The biaxial strain in its plane at which WS2 (single layer) attains a prescribed minimum direct gap

For WS2 (single layer), the biaxial strain in its plane is sought at which the minimum direct gap equals 2.290 eV within a tolerance of 0.030 eV. The calculations use HSE06 in VASP. All calculations use structures relaxed beforehand with PBEsol. At settings other than 0, +1.2, +2.4 and +4.8 %, no runs could be done.

The search begins at 0 %, where the result is 2.478 eV. The value from the first run is too high, and that run used the extreme setting. Accordingly, the search continues on the one remaining side with +2.4 %, which gives 2.103 eV.

By a linear estimate based on the last two runs, the target lies at about +1.2 %. The next run is therefore at +1.2 %, with the result 2.281 eV. The value 2.281 eV, obtained at +1.2 %, meets the target after three runs.